Worked exercise: setting the bulk modulus of LiI (rock salt) through the pressure

For LiI (rock salt), the question was which pressure would bring the bulk modulus to 31.9 GPa, within 1.0 GPa. Runs with PBE in Quantum ESPRESSO were made to settle it. The available settings were 0, 1.5, 3 and 6 GPa, and no calculations were made between or beyond them.

The search started with a run at 0 GPa, which gave 19.8 GPa.
With the first run at the end of the available range and its result too low, every remaining candidate lay on one side. We took 3 GPa next and obtained 32.4 GPa.
The result was close enough to 31.9 GPa, within the tolerance, and the search stopped here.